The maximum gap near the Fermi level of point defects in crystals that contain lead: a screening for a target value

We seek a crystal with a maximum gap near the Fermi level of 0.737 eV, within 0.070 eV, among 11 point defects in crystals that contain lead. Each candidate is calculated in turn with r2SCAN, using VASP. The table below lists the change in volume per atom for each candidate. These values come from earlier calculations.

```
candidate   crystal structure                      defect  change in volume (%)
PbSe                rock salt  Ge-doped, cell of 32 atoms                  -0.4
ZrTi2Pb3O9                 Pm                     11.1% N                   5.3
ZrTiPb2O6                I4mm                     16.7% F                   5.4
Pb5SeS4                  Immm                       25% P                  -2.0
Ti2SnPbO6                P4mm                     8.33% F                  -1.7
Pb2TeS                   R-3m                      25% As                  -3.5
Pb3Se2S                  Immm  Ga-doped, cell of 30 atoms                  -1.9
Rb2PbCl6                Fm-3m  Zr-doped, cell of 36 atoms                  -0.7
SrTi2PbO6                Pmm2                     16.7% N                  12.1
MgPb2SeS2                Immm  Al-doped, cell of 30 atoms                  -0.9
Pb8SeS7                  P2/m                    6.25% Sb                   0.2
```

Among point defects in crystals that contain lead, the change in volume per atom and the maximum gap near the Fermi level mostly rise together, according to earlier results. The search uses this relation.

The search starts with Pb5SeS4 with 25% P, which gives 0.249 eV. Since the result is too low, a candidate with a larger change in volume per atom is chosen. Pb8SeS7 with 6.25% Sb has a change in volume per atom of 0.2 % and gives 0.769 eV. This crystal is therefore the one sought, and the search ends.